**Matching a target isotopically pure lattice thermal conductivity at 300 K within a set of crystals that contain indium**

The 8 candidates are crystals that contain indium, and the aim is an isotopically pure lattice thermal conductivity at 300 K of 9 W/(m K) within 1 W/(m K). Calculations use r2SCAN in the unnamed plane-wave code, one candidate per run. The candidates, with their known mean atomic mass:

```json
[
  {"candidate": "YSc3InN5 (R3m)", "mean atomic mass (u)": 40.86},
  {"candidate": "RbInTe2 (I4/mcm)", "mean atomic mass (u)": 113.87},
  {"candidate": "Ga5In3Sb8 (I-4m2)", "mean atomic mass (u)": 104.20},
  {"candidate": "In2CuAsTe2 (I-4m2)", "mean atomic mass (u)": 103.88},
  {"candidate": "In7As6P (R3m)", "mean atomic mass (u)": 91.73},
  {"candidate": "MgGaInO4 (Imma)", "mean atomic mass (u)": 38.98},
  {"candidate": "Al5InSb6 (C222)", "mean atomic mass (u)": 81.69},
  {"candidate": "In5SbAs3P (R3m)", "mean atomic mass (u)": 95.16}
]
```

The choice was guided by earlier results for crystals that contain indium: where the mean atomic mass is higher, the isotopically pure lattice thermal conductivity at 300 K is mostly lower.

The first candidate is YSc3InN5, with an isotopically pure lattice thermal conductivity at 300 K of 11 W/(m K).

The result is too high, so a crystal with a higher mean atomic mass is taken next: Al5InSb6, with 81.69 u. It gives 23 W/(m K).

The rule of thumb fails for Al5InSb6: its result lies further from the target. The mean atomic mass therefore does not decide alone. More candidates follow. Since the last value exceeds the target, a candidate with a higher mean atomic mass is chosen. RbInTe2 (113.87 u) gives 1 W/(m K).

The last two results, joined by a straight line, point to a mean atomic mass of about 102.17 u. Nearest among those left is In2CuAsTe2 (103.88 u), which gives 9 W/(m K).

The crystal sought has been found.